## Selecting from crystals of four elements by minimum direct gap

The minimum direct gap should be 1.16 eV, within 0.06 eV. Candidates: 13 crystals of four elements, calculated in turn with r2SCAN+rVV10 in VASP. All geometries come from a prior relaxation with rev-vdW-DF2.

Candidates with their known mean atomic mass:

| candidate | structure | mean atomic mass (u) |
|---|---|---|
| YAlBN3 | Cmcm | 28.12 |
| Ge2Sb2Te4S | R3m | 103.47 |
| ZnGeSn2O4 | Cm | 54.93 |
| PdPtSe3S | P2_1 | 95.08 |
| Ge2SbS2I3 | Cmcm | 88.98 |
| HgWSO6 | P-42_1m | 56.94 |
| Ge2Bi2Te4S | R3m | 122.85 |
| YAlB2N4 | P3m1 | 24.19 |
| ZrSn3Se4S4 | P3m1 | 74.29 |
| ZnSnTeSe | R3m | 97.67 |
| SnPb4Se4S | I4mm | 129.55 |
| CdGe2SnO4 | Cm | 55.05 |
| Hf2PtSe2S4 | P-3m1 | 93.14 |

For crystals of four elements, earlier results link mean atomic mass and minimum direct gap: where the mean atomic mass is higher, the minimum direct gap is mostly smaller. This sets the order of the search.

Starting with HgWSO6: 2.07 eV. To bring the value down, Ge2Sb2Te4S is chosen for its higher mean atomic mass (103.47 u). Result: 0.53 eV. A straight line through the last two results puts the target at a mean atomic mass of about 84.44 u. Nearest remaining: Ge2SbS2I3 (88.98 u), which gives 0.96 eV. A linear estimate puts the target at a mean atomic mass of about 82.24 u. ZrSn3Se4S4 comes nearest with 74.29 u and yields 1.19 eV. This crystal matches the target within the tolerance, which ends the search after four runs.